## The formation energy of crystals that contain titanium and a search for a chosen value

Here we search 12 crystals that contain titanium for one whose formation energy comes to -0.49 eV/atom within 0.04 eV/atom. Calculations with PET-OMat-S in UPET are run for one candidate at a time. We begin with what earlier calculations tell us: the mean nearest-neighbour distance of every candidate, shown in the table below.

```
candidate           mean nearest-neighbour distance (Å)
TiZn3 (Cu3Au type)                                2.771
TiNi3Cu3W (Pmm2)                                  2.522
TiCoRuMo (Pmmm)                                   2.643
TiTaC2 (Imma)                                     2.201
Ti2Nb (P-3m1)                                     2.876
TiNbAl2Ru4 (R-3m)                                 2.638
Hf2TiMoN4 (P4mm)                                  2.119
TiNb3C2N2 (R3m)                                   2.193
Ti2PtIrSi4 (Pm)                                   2.433
TiC (rock salt)                                   2.169
TiNb5 (P2/m)                                      2.826
Ti3Nb5C4 (P3m1)                                   2.297
```

A useful guide here comes from earlier results for crystals that contain titanium. In these, a larger mean nearest-neighbour distance is mostly found together with a higher formation energy, and we chose candidates accordingly.

We begin the search with TiTaC2 and obtain a formation energy of -0.82 eV/atom.

Since we are below the target, we look for a larger mean nearest-neighbour distance. For Ti2PtIrSi4 it is 2.433 Å, and the result is -0.51 eV/atom.

This is the crystal we were looking for, so the search ends here after two runs.